Suppose a density of 8.61 g/cm³ is required, within 0.30 g/cm³. Which of 9 crystals of space group Immm that contain boron provides it? We calculate candidates one at a time, using UPET with PET-MAD-S 1.6.

We start from the mean atomic mass, which is known for all candidates:

```
candidate  mean atomic mass (u)
Sc2InB2N5                    30
Ta3B4                        84
Co2MoB4                      37
Cr3B4                        28
MgTiB4                       19
CoW2B2                       90
WB4                          45
V3B4                         28
MgHfB4                       41
```

To guide the choice, we use a trend from earlier results for crystals of space group Immm that contain boron: those with a higher mean atomic mass mostly have a higher density.

To start, we take V3B4, which gives 5.52 g/cm³. Too low, then. Next is WB4, whose mean atomic mass of 45 u is higher, and it yields 8.92 g/cm³. By a straight line through the two latest results, the target lies near a mean atomic mass of 43 u. Trying MgHfB4 (41 u) gives 6.99 g/cm³. Taken together, the results so far and the rule that guided the search place the wanted crystal at a mean atomic mass between 41 u and 45 u. None of the untried candidates falls in that interval, so the search ends here without a match. The closest result was that of WB4, at 8.92 g/cm³.